A band gap of 0.28 eV is wanted, within 0.05 eV. The candidates are 13 crystals that contain arsenic. Each is calculated in turn, with PBEsol in Elk 10.4.9. Before these calculations, the structures had been relaxed with PBE.

The mean atomic mass is already known for each candidate. It is listed below.

| candidate | mean atomic mass (u) |
|---|---|
| AlIn2Sb2As (Imm2) | 95.84 |
| Al3SbAs2 (P3m1) | 58.76 |
| La2AsClF2 (P4mm) | 71.03 |
| SnAs (rock salt) | 96.82 |
| GaBAs2 (P3m1) | 57.59 |
| CdSiAs2 (I-42d) | 72.58 |
| Al2In2AsP3 (Pmm2) | 56.43 |
| BAs (zinc blende) | 42.87 |
| BaCa2AsP (P4mm) | 64.68 |
| K2AgAs (Cmcm) | 65.25 |
| In2AsP (P3m1) | 83.88 |
| ZnGeAs2 (I-42d) | 71.96 |
| NbAs (I4_1md) | 83.91 |

Earlier results for crystals that contain arsenic show that those with a higher mean atomic mass mostly have a smaller band gap. This is used to guide the choice.

The first choice is BAs, with a result of 1.11 eV. The value is too high. The next candidate, K2AgAs, has a higher mean atomic mass (65.25 u). For it, 1.01 eV is obtained. The result is too high. A higher mean atomic mass is therefore sought. NbAs is chosen (83.91 u), and it gives 0.00 eV. The last two results are joined by a straight line. It meets the target near a mean atomic mass of 78.74 u. So In2AsP is taken, at 83.88 u, and gives 0.00 eV. The result is too low. A lower mean atomic mass is therefore sought. CdSiAs2 is chosen (72.58 u), and it gives 0.31 eV. With this crystal, the search is complete after five runs.